### Finding the strain along [010] under uniaxial stress that gives Sr2ZnWO6 (P2_1/c) a chosen density

Using PET-MAD-S 1.6 in UPET, we look for the strain along [010] under uniaxial stress that brings the density of Sr2ZnWO6 (P2_1/c) to 6.910 g/cm³, within 0.005 g/cm³. You may choose only among -1.5, -0.75, 0, +0.75 and +1.5 %, since no other settings can be run.

As a starting point, we take −0.75 %. The result is 6.936 g/cm³. To correct a value that is too high, we use the fact that stretching a crystal usually lowers its density. This leads to 0 %, and the run gives 6.912 g/cm³. That is close enough to 6.910 g/cm³, and no further runs are needed.